The aim is to find which of 12 crystals of space group Amm2 has a Debye temperature of 483.40 K, within 10.00 K. The Debye temperature is calculated with PET-MAD-S 1.6 in UPET, one candidate at a time. Earlier calculations give the mean nearest-neighbour distance of each candidate, as listed in the following table.

```
candidate      mean nearest-neighbour distance (Å)
TiPN3                                         1.70
InAg9AuBi                                     2.91
TaWMoAs3                                      2.57
AlGa3Sb2As2                                   2.53
AlGaW2B2                                      2.17
Al2Ga2SbAs3                                   2.49
Th3Al2GaRh3                                   2.78
WMoSO3                                        2.04
PtWMo2                                        2.70
Zn4AlGaAg2Se8                                 2.45
La3GaIn2Pt3                                   2.88
Al4Sb3As                                      2.58
```

The choice is guided by earlier results for crystals of space group Amm2, in which a larger mean nearest-neighbour distance was mostly accompanied by a lower Debye temperature. Starting with TaWMoAs3, the search obtains a Debye temperature of 399.85 K. Because the last result is too low, the search moves to a crystal with a smaller mean nearest-neighbour distance, namely Zn4AlGaAg2Se8 (2.45 Å). The result is 241.01 K. The value for Zn4AlGaAg2Se8 runs against the expected trend and lies further from the target. Other factors besides the mean nearest-neighbour distance play a part, and the search continues. Because the last result is too low, the search moves to a crystal with a smaller mean nearest-neighbour distance, namely WMoSO3 (2.04 Å). The result is 485.70 K. Since this result is within the tolerance of the target value, the search among the candidates is complete.